The aim was to find the biaxial strain in the (001) plane at which the strain normal to the plane of NaIO4 (I4_1/a) reached −2.056 %, within 0.200 %. This was determined by calculations with optB88-vdW in CP2K 2026.2. Only the settings -3, -1.5, +1.5 and +3 % were accessible to the calculations.

The initial setting was −1.5 %, for which 1.220 % was obtained. The current value was too high, and because a crystal that is stretched in a plane usually gets thinner across it, the search turned to the side this implied. At +1.5 % the result was −1.033 %.

From a linear estimate based on the last two runs, the target was expected at about +2.9 %. The next run, at +3 %, gave −2.073 %. This value satisfied the tolerance set for the target, and the search finished after three runs in total.